**Locating the share of Al replaced by Ga that yields a desired lattice parameter a for AlP (zinc blende)**

Using CP2K with PBE+D3(BJ), we search for the share of Al replaced by Ga that brings the lattice parameter a of AlP (zinc blende) to 5.4574 Å within 0.0004 Å. No setting other than 0, 25, 50, 75 and 100 % can be sampled.

A first calculation at 100 % returns 5.4626 Å. The opening run at the edge of the range produced a value that is too high. With one side excluded, the search continues at 50 %, which yields 5.4596 Å. A straight line through the last two runs reaches the target at about 13 %. The nearest available setting, 25 %, gives 5.4576 Å. No further adjustment is required, as this result meets the tolerance.

All runs described above are listed below in the order performed.

| share replaced (%) | a (Å) |
|---|---|
| 100 | 5.4626 |
| 50 | 5.4596 |
| 25 | 5.4576 |